## Matching a wanted formation energy within a set of crystals that contain hafnium

The target is a formation energy of -3.39 eV/atom, within 0.10 eV/atom. There are 12 crystals that contain hafnium to choose from. Each is calculated in turn with SevenNet-0 in SevenNet 0.13.0. The mean atomic mass is known for all candidates. It is listed below.

```json
[
  {"candidate": "Sr2HfSnO6", "structure": "I4/m", "mean atomic mass (u)": 56.84},
  {"candidate": "HfZn3Ga3", "structure": "R-3m", "mean atomic mass (u)": 83.40},
  {"candidate": "ZrHfWMo3", "structure": "R3m", "mean atomic mass (u)": 123.57},
  {"candidate": "HfMoN2", "structure": "P-3m1", "mean atomic mass (u)": 75.61},
  {"candidate": "HfTi2Ni3Sn3", "structure": "Imm2", "mean atomic mass (u)": 89.60},
  {"candidate": "Hf2SiGeO8", "structure": "C2/m", "mean atomic mass (u)": 48.81},
  {"candidate": "Sr3HfF10", "structure": "Pmmm", "mean atomic mass (u)": 45.10},
  {"candidate": "CaHf2PbO6", "structure": "Pmm2", "mean atomic mass (u)": 70.03},
  {"candidate": "Hf2Ti2VN5", "structure": "R3m", "mean atomic mass (u)": 57.37},
  {"candidate": "MgHf2Ti", "structure": "Pmm2", "mean atomic mass (u)": 107.29},
  {"candidate": "Hf2P", "structure": "P-62m", "mean atomic mass (u)": 129.32},
  {"candidate": "Hf2TiN3", "structure": "I4/mmm", "mean atomic mass (u)": 74.48}
]
```

We choose candidates using a trend in earlier results for crystals that contain hafnium. In these, the formation energy is mostly higher when the mean atomic mass is higher.

1. We start with HfTi2Ni3Sn3, which gives -0.56 eV/atom.
2. This is too high, so the next candidate has a lower mean atomic mass: Sr3HfF10, with 45.10 u. It gives -3.77 eV/atom.
3. A straight line through the last two points suggests a mean atomic mass of about 50.37 u. The candidate left that comes nearest is Hf2SiGeO8, with 48.81 u. It gives -2.76 eV/atom.

The search is complete, and it found nothing. Following the search rule, the wanted crystal should have a mean atomic mass from 45.10 u to 48.81 u. Not one of the untried candidates lies in this span. Over three runs, the closest value was -3.77 eV/atom, for Sr3HfF10.